Here the target is a mean nearest-neighbour distance of 2.602 Å for Zn4Te3Se (R3m), within 0.001 Å, and the quantity we vary is the strain along [0001] under uniaxial stress. Calculations are done with PBE in VASP. Keep in mind that calculations are available only at -1.5, -0.75, 0, +0.75 and +1.5 %, so the answer has to be one of these settings.

The first run, at +1.5 %, gives 2.608 Å. So far the result is too high. Recall that stretching a crystal usually moves its atoms apart. Following that, we try +0.75 % next and obtain 2.605 Å. A linear estimate from the last two points puts the target near 0.00 %. We take the closest setting, 0 %, and obtain 2.602 Å. This is within the tolerance, so the search stops here.

The table below lists all runs described above, in the order in which they were made.

```
strain (%)  mean nearest-neighbour distance (Å)
1.5                                       2.608
0.75                                      2.605
0                                         2.602
```